For Al2PN (P3m1), the biaxial strain in the (0001) plane is varied until the in-plane stress comes to 2.088 GPa, within 0.200 GPa. The calculations use PBEsol in VASP. The choice of setting is restricted to -1, -0.5, +0.5 and +1 %.

The search begins at -1 %, which gives -2.354 GPa. The result so far is too low, and more stretching needs more tensile stress. This points to +0.5 %. Result: 1.141 GPa. From the last two runs, a linear estimate gives roughly +0.91 %. The closest setting that can be used is +1 %. It yields 2.221 GPa. This is within the tolerance, and the search ends after three runs.